Let us find, among 10 crystals of space group F-43m, one whose net spin moment per atom is 1.003 μB within 0.040 μB. We calculate the candidates one by one with PBEsol in VASP.

For each candidate, the mean nearest-neighbour distance is known from earlier calculations and is shown in the table.

\begin{tabular}{lr}
\hline
candidate & mean nearest-neighbour distance (Å) \\
\hline
FeCoNi2 & 2.40 \\
BaSrMnWO6 & 2.13 \\
Co5O8 & 1.86 \\
ZnCdFe4O8 & 2.00 \\
MnFeCoSn & 2.55 \\
NaNdMgHg & 3.24 \\
KLiVF6 & 1.98 \\
ZnAl4CuO8 & 1.92 \\
MgAl4CoO8 & 1.92 \\
LaGdNi4 & 2.67 \\
\hline
\end{tabular}

To choose the next candidate, we use a trend from earlier results for crystals of space group F-43m: where the mean nearest-neighbour distance is larger, the net spin moment per atom is mostly larger too.

First up is KLiVF6, with a result of 0.111 μB. Being below the target, the result points to a larger mean nearest-neighbour distance. For LaGdNi4 (mean nearest-neighbour distance 2.67 Å), the calculation gave 1.179 μB. The last two results define a straight line that meets the target at a mean nearest-neighbour distance of around 2.56 Å. The nearest remaining crystal is MnFeCoSn (2.55 Å), which gives 1.025 μB. That matches the target of 1.003 μB, so the search ends with this crystal.